The aim is to find which of 11 crystals that contain gallium has a minimum direct gap of 1.90 eV, within 0.07 eV. The minimum direct gap is calculated for one candidate at a time with PBE in VASP. Geometries come from a prior relaxation with PBEsol. For each candidate, the mean atomic mass is available in advance:

```
candidate   structure  mean atomic mass (u)
Sc2GaInN4        R-3m                  41.3
GaIn3P4           R3m                  67.3
Y6AlGaN8         C2/m                  46.4
Y2GaBN4            Pm                  39.3
Ga2O3            C2/m                  37.5
Al2GaSb3         P3m1                  81.5
Sc2GaN3         P-3m1                  33.6
GaAlN2            R3m                  31.2
AlGaIn3As5         Cm                  81.6
YAl2GaN4       I4/mmm                  33.6
GaInS3             Cc                  56.1
```

The candidates are crystals that contain gallium. For such crystals that contain gallium, earlier results link a higher mean atomic mass with a smaller minimum direct gap in most cases. The choice relies on this link.

The first calculation, for GaIn3P4, yields a minimum direct gap of 0.56 eV. Below target. Next is Ga2O3, chosen for its lower mean atomic mass (37.5 u), with the result 2.31 eV. Fitting a straight line to the last two points gives a target mean atomic mass near 44.5 u. Y6AlGaN8, with 46.4 u, is the nearest candidate left and gives 0.82 eV. Joining the two most recent results by a straight line indicates a mean atomic mass of about 39.9 u. Among those left, Y2GaBN4 (39.3 u) lies nearest and gives 1.90 eV. The result matches the target of 1.90 eV within the tolerance, so this crystal is the one sought.